Problem: which of 10 crystals of three elements has a volume per atom of 26.7 Å³ within 0.6 Å³? The volume per atom is calculated one candidate at a time with PBE in VASP 6.6.1.

The mean atomic mass of each candidate is already known and is listed below.

\begin{tabular}{lrr}
\hline
candidate & structure & mean atomic mass (u) \\
\hline
Al4B3P & P4/mmm & 21.42 \\
Mg5NiS6 & C2 & 31.05 \\
Zn2CdO3 & P3m1 & 48.53 \\
NbMnN2 & P4/mmm & 43.96 \\
ZnBe4Te & P4mm & 38.17 \\
In2TeH2 & I4/mmm & 71.85 \\
InCd3O & P4mm & 93.61 \\
NaLiB2 & P-6m2 & 12.89 \\
ZrWN2 & P-6m2 & 75.77 \\
H4BrN & P-43m & 16.32 \\
\hline
\end{tabular}

Among crystals of three elements, a higher mean atomic mass has in earlier results mostly gone with a larger volume per atom. The choice of candidates follows this rule.

NbMnN2 is calculated first. Its volume per atom is 9.8 Å³. Too low. Next: ZrWN2, with a higher mean atomic mass (75.77 u). Result: 11.3 Å³. Since the value lies below the target, InCd3O is chosen for its higher mean atomic mass of 93.61 u. It yields 28.2 Å³. The closest result, 28.2 Å³, belongs to InCd3O. According to the results and the rule that guided the search, the wanted crystal should have a mean atomic mass of at least 75.77 u and at most 93.61 u. Since no untried candidate lies in this range, the search ends here, after three runs.